Reaching a set effective hole mass in RbAu3Se2 (P-3m1) by varying the biaxial strain in the (0001) plane

I looked for the biaxial strain in the (0001) plane at which the effective hole mass of RbAu3Se2 (P-3m1) hits 0.52 mₑ (tolerance 0.01 mₑ), using GLLB-SC in GPAW. All structures had been relaxed with PBEsol before these runs. Runs are only available at 0, +1.2, +2.4 and +3.6 %.

First run at 0 %, result 0.48 mₑ.

The value from the first run, at the edge of the available settings, is too low. That leaves one direction only, and +2.4 % gives 0.57 mₑ.

A linear estimate from the last two runs points to about +1.1 %, so I ran the nearest setting, +1.2 %: 0.52 mₑ.

That is close enough, so the search stops after three runs.